A crystal with the wanted formation energy among crystals of space group P6_3/mmc that contain carbon

We looked for a crystal with a formation energy of −0.5250 eV/atom, give or take 0.0200 eV/atom, among 14 crystals of space group P6_3/mmc that contain carbon. Candidates were calculated one by one with PBE in Quantum ESPRESSO. From earlier calculations, the candidates have the following values of volume per atom:

| candidate | volume per atom (Å³) |
|---|---|
| Hf4AlC3 | 14.725 |
| Ti4AlC3 | 12.130 |
| Ti2AlC | 13.983 |
| Ti2Al3C4 | 10.877 |
| Ta2GaC | 14.378 |
| V4InC3 | 11.113 |
| LiBC | 7.647 |
| Ti3AlC2 | 12.755 |
| V4AlC3 | 10.488 |
| Zr2Al3C4 | 12.087 |
| Zr2CS | 15.487 |
| NbC | 13.213 |
| TiC | 12.134 |
| MoC | 10.453 |

In earlier results for crystals of space group P6_3/mmc that contain carbon, the ones with a larger volume per atom have mostly had a lower formation energy. We use this to pick the next candidate.

The search begins with Ti2AlC, at −0.7522 eV/atom. Too low. We move to a smaller volume per atom and try TiC (12.134 Å³), which gives −0.6573 eV/atom. Drawing a straight line through the last two points, the target should sit near a volume per atom of 9.556 Å³. MoC is nearest among those left, with 10.453 Å³, and comes out at −0.0934 eV/atom. A straight line through the last two results puts the target at a volume per atom of about 11.740 Å³. Of the crystals left, Zr2Al3C4 comes nearest (12.087 Å³) and gives −0.5332 eV/atom. So this is the crystal we were looking for.